Which of 11 crystals of space group I-4m2 has a minimum direct gap of 2.20 eV, within 0.10 eV? We calculate minimum direct gap for one candidate at a time, at the r2SCAN level with VASP 6.6.1. Before the present calculations, each structure was relaxed with PBE. Each candidate's mean atomic mass, available beforehand, is tabulated below.

```
candidate,mean atomic mass (u)
Cd5TeSe4,100.6
Cd5TeSe2S2,91.2
LaTaSi2O8,42.0
AlGa2As2N,55.0
Li2TiPbO4,41.6
HfTiGe2O8,41.6
Al4GaP5,33.3
ScTaSi2O8,34.2
ZrTi2GeO8,32.3
Mg5Se3S2,42.3
Zn5Te3Se2,86.8
```

Among crystals of space group I-4m2, a higher mean atomic mass has mostly gone with a smaller minimum direct gap in earlier results. The choice of candidates follows this trend.

1. We begin with Cd5TeSe4, obtaining 0.82 eV.
2. Next is Cd5TeSe2S2, whose mean atomic mass of 91.2 u is lower. Its result is 0.85 eV.
3. A lower mean atomic mass is needed, and AlGa2As2N (55.0 u) is calculated next, returning 0.22 eV.
4. This departure for AlGa2As2N shows that mean atomic mass does not fully determine the outcome. We continue with the remaining candidates. Since the value is too low, ZrTi2GeO8 is tried next, having a lower mean atomic mass of 32.3 u. It yields 2.21 eV.

Since this agrees with the target of 2.20 eV, the search ends with this crystal.